### Finding the pressure at which Si3SnO8 (C2/m) reaches a target lattice parameter c

Using VASP at the PBEsol level, I search for the pressure that brings the lattice parameter c of Si3SnO8 (C2/m) to 4.324 Å, with a tolerance of 0.002 Å. I could only run calculations at 0, 3, 6 and 9 GPa, so the answer is restricted to these settings.

A first calculation at 0 GPa results in 4.359 Å. At this point my result was too high. It is known that pressure usually shortens the lattice parameters, so the next setting I chose was 3 GPa, and it yielded 4.341 Å. Following a straight line through the last two runs, the target should lie near 5.8 GPa. The nearest available setting, 6 GPa, gives 4.325 Å. This is close enough to 4.324 Å to meet the tolerance, and I stopped there.